11 crystals that contain hafnium. Looking for a band gap of 2.49 eV (within 0.20 eV). One calculation per candidate, MS2 in GPAW. Relaxation was done separately, with PBE. Known mean atomic mass for each candidate:

\begin{tabular}{lrr}
\hline
candidate & structure & mean atomic mass (u) \\
\hline
HfVMoSi6 & P2 & 54.9 \\
Zr2HfTaGe4 & Pmmm & 104.1 \\
ZrHfTi2Ge4 & Pmm2 & 82.0 \\
ZrHfSi2O8 & I-4m2 & 37.8 \\
HfSiO4 & Cmmm & 45.1 \\
Hf2CN & P4/mmm & 95.7 \\
HfO2 & P2\_1/c & 70.2 \\
ZrHfGe2O8 & I-4 & 45.2 \\
HfTiGe2 & Amm2 & 92.9 \\
HfO2 & I4\_1/amd & 70.2 \\
HfTi2SnO8 & Imm2 & 43.4 \\
\hline
\end{tabular}

For crystals that contain hafnium, a higher mean atomic mass mostly goes with a smaller band gap. That is from earlier results. We use it to pick the next candidate.

Run 1 is ZrHfTi2Ge4. Its band gap comes out at 0.00 eV.

Under target, so lower mean atomic mass next. Candidate ZrHfGe2O8, mean atomic mass 45.2 u. Result: 4.27 eV.

Linear estimate for mean atomic mass: 60.5 u. HfVMoSi6 is closest among those left, with 54.9 u. Value 0.00 eV.

Result: none. Wanted a crystal with a mean atomic mass between 45.2 u and 54.9 u. This follows from the results so far and the rule that guided the search. No remaining candidate has a value there. ZrHfGe2O8 was nearest, at 4.27 eV.